**The mean nearest-neighbour distance of crystals that contain tellurium and how to select by it**

Consider 8 crystals that contain tellurium. Using CHGNet 0.3.0 in the chgnet package, we calculate the mean nearest-neighbour distance candidate by candidate until one reaches 2.547 Å within 0.010 Å.

The table below gives the mean atomic mass of each candidate, which is known in advance.

| candidate | structure | mean atomic mass (u) |
|---|---|---|
| Zn3CdTe4 | P3m1 | 102.4 |
| CdTe | zinc blende | 120.0 |
| MgCdTe2 | R3m | 98.0 |
| MgTe | wurtzite | 76.0 |
| AgBiTeSe | R3m | 130.9 |
| MgZn5Te3Se3 | P3m1 | 80.9 |
| Ba2TeSe | P4/nmm | 120.3 |
| WMoTeO9 | P3m1 | 45.9 |

Among crystals that contain tellurium, earlier results show that a higher mean atomic mass mostly goes with a larger mean nearest-neighbour distance. This trend helps us decide which candidate to try next.

For Zn3CdTe4, our first candidate, the result is 2.700 Å. The value lies above the target, so the next candidate should have a lower mean atomic mass. We take MgCdTe2, with 98.0 u, and obtain 2.824 Å. Contrary to our rule of thumb, MgCdTe2 takes us further from the target. Clearly the mean atomic mass does not decide everything, and the search goes on. We are above the target and therefore move to a lower mean atomic mass. For MgZn5Te3Se3, at 80.9 u, we find 2.540 Å. This time we obtain 2.540 Å for MgZn5Te3Se3, which meets the target after three runs.